This section identifies which of 11 crystals of four elements has an effective electron mass of 0.397 mₑ, within 0.020 mₑ. We calculated candidates one by one with GLLB-SC in GPAW. We took the structures from earlier relaxations with PBE.

For each candidate, the minimum direct gap is known from earlier calculations, as shown in the following table.

```
candidate,structure,minimum direct gap (eV)
BaSrMg4Sb4,P-3m1,2.53
ScPb2SbO6,Imm2,4.99
YAl3Ga2N6,P3m1,3.66
CaBe2CS,P3m1,3.45
AlCo4CuSe8,F-43m,0.84
Mg3Hg3Se5S,Cm,1.06
MgHg3SeS3,Pm,0.72
MgPb2SeS2,Imm2,1.97
Zn3TeSeS,P3m1,0.84
AlGaInP3,P3m1,1.82
Cs2LiYCl6,Fm-3m,8.52
```

Earlier results for crystals of four elements show that those with a larger minimum direct gap mostly have a larger effective electron mass. We used this to guide the choice.

1. The first candidate is AlGaInP3. Its effective electron mass is 0.137 mₑ.
2. The result falls short of the target. CaBe2CS, with its larger minimum direct gap of 3.45 eV, gives 0.584 mₑ.
3. A straight line through the last two results points to a minimum direct gap near 2.77 eV. The nearest candidate left is BaSrMg4Sb4 (2.53 eV), and it gives 0.389 mₑ.

The result is within the tolerance, so the search ends with this crystal after three runs.